## A crystal of the required maximum zone-centre phonon frequency without LO shift among crystals that contain zinc

We searched among 12 crystals that contain zinc for one with a maximum zone-centre phonon frequency without LO shift of 283.8 cm⁻¹, within 5.0 cm⁻¹, calculating the maximum zone-centre phonon frequency without LO shift of one candidate at a time with PW91 in SIESTA 5.4.2. The mean nearest-neighbour distance of each candidate was already known from earlier calculations and is listed below.

<table>
<tr><th>candidate</th><th>mean nearest-neighbour distance (Å)</th></tr>
<tr><td>ZnCdPt2 (P4/mmm)</td><td>2.724</td></tr>
<tr><td>Zn2TeS (P-4m2)</td><td>2.456</td></tr>
<tr><td>ZnSe (wurtzite)</td><td>2.475</td></tr>
<tr><td>Zn2CoAg (P4/mmm)</td><td>2.563</td></tr>
<tr><td>ZnCdSeS (P3m1)</td><td>2.458</td></tr>
<tr><td>ScZnAlPd (F-43m)</td><td>2.764</td></tr>
<tr><td>ZnCdAsCl (P-6m2)</td><td>2.687</td></tr>
<tr><td>ZnGeN2 (R3m)</td><td>1.906</td></tr>
<tr><td>LaZnPt2 (P4/mmm)</td><td>2.844</td></tr>
<tr><td>ZnHgS2 (P3m1)</td><td>2.410</td></tr>
<tr><td>LuZnAlPd (F-43m)</td><td>2.826</td></tr>
<tr><td>Zn2TeSe (P3m1)</td><td>2.527</td></tr>
</table>

The choice was guided by earlier results for crystals that contain zinc: among them, a larger mean nearest-neighbour distance mostly came with a lower maximum zone-centre phonon frequency without LO shift.

We began with ZnCdPt2 and obtained 196.2 cm⁻¹. The last value fell short of the target, so Zn2CoAg, with its smaller mean nearest-neighbour distance of 2.563 Å, was calculated next, giving 223.8 cm⁻¹. Since the value was below the target, the search moved to a smaller mean nearest-neighbour distance with ZnCdSeS, at 2.458 Å, which gave 287.2 cm⁻¹. The value was close enough to 283.8 cm⁻¹, and the search stopped with this crystal.